Selecting from crystals that contain germanium by maximum zone-centre phonon frequency without LO shift

The task is to find a crystal with a maximum zone-centre phonon frequency without LO shift of 632.00 cm⁻¹, within 10.00 cm⁻¹, among 15 crystals that contain germanium. The maximum zone-centre phonon frequency without LO shift of each candidate is computed separately with PET-OMat-S in UPET 0.3.1.

For each candidate, the volume per atom from earlier calculations is:

```
candidate           volume per atom (Å³)
CeCo2GeSn (I4mm)                   18.33
W3MoSi7Ge (Amm2)                   13.86
TiPdGe2 (Pmn2_1)                   16.40
CrCuGe2O6 (R3)                     10.28
InGeBiTe4 (I-4m2)                  33.19
TiTaSiGe (Pmm2)                    16.10
NiGe (CsCl type)                   13.11
Th3Ge2 (P4/mbm)                    26.69
TiIr6SiGe5 (P-6m2)                 15.90
YScGe (I4/mmm)                     23.43
Mn3Ni3Ge2 (Amm2)                   11.82
NiSiGe (P6_3/mmc)                  14.27
PdIrSiGe (Pmn2_1)                  15.53
Ge5SnTe4Se2 (Cm)                   27.76
TiCoNi2Ge4 (Pm)                    14.56
```

The choice is guided by a trend seen in earlier results for crystals that contain germanium: a larger volume per atom mostly comes with a lower maximum zone-centre phonon frequency without LO shift.

We begin with PdIrSiGe and obtain 378.43 cm⁻¹.

The result falls short of the target. We therefore choose CrCuGe2O6, whose volume per atom is smaller (10.28 Å³), and obtain 635.52 cm⁻¹.

The search therefore ends with this crystal.